The question here is which of 11 crystals that contain indium has a band gap of 2.10 eV, within 0.08 eV. The band gap was calculated with PW91 in ABINIT 10.8.3, for one candidate at a time. We did not relax the structures again. They had already been relaxed with PBE. Before the search, the mean atomic mass of each candidate was already available. It is listed below.

```json
[
  {"candidate": "InAuSb2 (P3m1)", "mean atomic mass (u)": 139},
  {"candidate": "VInC2 (R3m)", "mean atomic mass (u)": 47},
  {"candidate": "TaInO4 (Cmmm)", "mean atomic mass (u)": 60},
  {"candidate": "ScInN2 (P-1)", "mean atomic mass (u)": 47},
  {"candidate": "InN (rock salt)", "mean atomic mass (u)": 64},
  {"candidate": "ScIn3O6 (R3)", "mean atomic mass (u)": 49},
  {"candidate": "In2O3 (R3m)", "mean atomic mass (u)": 56},
  {"candidate": "AlGa2InO6 (Cm)", "mean atomic mass (u)": 38},
  {"candidate": "AlIn3N4 (Cmmm)", "mean atomic mass (u)": 53},
  {"candidate": "GaInSb2 (P3m1)", "mean atomic mass (u)": 107},
  {"candidate": "AlIn3O6 (R3)", "mean atomic mass (u)": 47}
]
```

Among crystals that contain indium, a higher mean atomic mass mostly goes with a smaller band gap, according to earlier results. This guides which candidate to try next.

Starting with InAuSb2, we obtain a band gap of 0.00 eV.

The value lies below the target. A crystal with a lower mean atomic mass is therefore next: InN, whose mean atomic mass is 64 u. It gives 0.00 eV.

This is below the target, so we turned to AlGa2InO6, whose mean atomic mass of 38 u is lower. Its result is 2.07 eV.

The search is complete: this is the crystal being looked for.